### How the pressure controls the minimum direct gap of Ge (diamond)

We want the pressure at which Ge (diamond) has a minimum direct gap of 0.86 eV, give or take 0.04 eV. To find it we run r2SCAN calculations with VASP 6.6.1. Now, runs can be done at 0, 2, 4 and 8 GPa, but not at any other setting.

Beginning at 0 GPa, the result is 0.37 eV.

An extreme setting was tried first, and its value is too low. The search therefore moves to the remaining side, starting with 2 GPa, which yields 0.63 eV.

From the last two runs, a straight line suggests about 3.8 GPa. So 4 GPa is next, being the nearest we have, and it comes out at 0.86 eV.

That result is within the tolerance, and the search ends.